Goal: a minimum direct gap of 3.229 eV (within 0.005 eV) for NaNbO3 (R3m), to be reached by adjusting the biaxial strain in the (11-20) plane. All runs used LDA in GPAW 26.7.0. Geometry: relaxed with PBE prior to the calculations recorded here. The runs were limited to 0, +1.2, +2.4 and +3.6 %. No other settings were possible.

Started at +3.6 %. Result: 3.216 eV. The first run had used a setting at one end of the range, and its result was too low. Only settings on one side were left, so +1.2 % came next. It gave 3.275 eV. The results at +1.2 % and +3.6 % lay on either side of the target. A run at +2.4 %, between the two, gave 3.228 eV. The search ended here, since the result was inside the tolerance. Total: three runs.